# Worked problem: a target minimum direct gap among crystals that contain manganese

From 13 crystals that contain manganese, find one with a minimum direct gap of 2.08 eV, to within 0.10 eV. Candidates are calculated singly with PBE+U in VASP.

Already available for every candidate is its mean atomic mass:

\begin{tabular}{lrr}
\hline
candidate & structure & mean atomic mass (u) \\
\hline
ZrMnO3 & R-3 & 39 \\
TiMnO3 & R-3 & 30 \\
NaMn2InTe4 & I-42m & 95 \\
NaMn2InSe4 & I-42m & 70 \\
MnGeO3 & R-3 & 35 \\
V2MnCoAs2 & R3m & 61 \\
NaMn2InS4 & I-42m & 47 \\
MnSnO3 & R-3 & 44 \\
V2MnCoSb2 & R3m & 77 \\
V2MnCoBi2 & R3m & 106 \\
ZrMnO3 & R3c & 39 \\
V2MnCoP2 & R3m & 46 \\
MnF2 & rutile & 31 \\
\hline
\end{tabular}

To choose the next candidate, use the trend seen earlier for crystals that contain manganese: those with a higher mean atomic mass mostly have a smaller minimum direct gap.

For V2MnCoP2, the first candidate, the calculation gives 0.65 eV.

The result lies below the target, so TiMnO3, whose mean atomic mass is lower at 30 u, is tried. It gives 2.82 eV.

A straight line through the last two results puts the target at a mean atomic mass of about 35 u. Of the crystals left, MnGeO3 comes nearest (35 u) and gives 2.04 eV.

The search therefore ends here, after three runs, with the crystal that reaches 2.08 eV.